The target is a transverse strain of 0.30 % for CdHgS2 (Cm), within 0.03 %, and the setting to be found is the strain along [100] under uniaxial stress. All runs use Stillinger-Weber in LAMMPS 22 Jul 2025. Only the settings -1, -0.5, +0.5 and +1 % can be used for the calculations.

At +1 %, the first calculation gives -0.28 %. So far the result is too low. It is known that a crystal that is stretched in one direction usually shrinks across it, and this points to -0.5 % as the next setting. That run gives 0.15 %. A linear estimate from the last two runs puts the target at about -1.02 %. We run the nearest available setting, -1 %, and get 0.29 %. The run at -1 %, with 0.29 %, meets the target of 0.30 %. This took three runs in total.

The table below lists every run described above, in the order in which they were carried out.

\begin{tabular}{lr}
\hline
strain (\%) & transverse strain (\%) \\
\hline
1 & -0.28 \\
-0.5 & 0.15 \\
-1 & 0.29 \\
\hline
\end{tabular}